Uniaxial strain along z that gives CsPbBr3 (cubic perovskite) the wanted volume per atom

The workflow varies the uniaxial strain along z for CsPbBr3 (cubic perovskite). It stops when the calculated volume per atom is within 0.1 Å³ of 39.1 Å³. All runs use LDA in the unnamed code. Only the settings 0, +0.6, +1.2, +1.8, +2.4 and +3 % are available for runs.

A first calculation is made at 0 %. It returns 38.4 Å³. The value so far is too low. Since stretching a crystal usually gives it more volume, the next setting is taken from the side this points to. That setting is +1.8 %. It gives 39.1 Å³. This meets the tolerance. The workflow ends the search.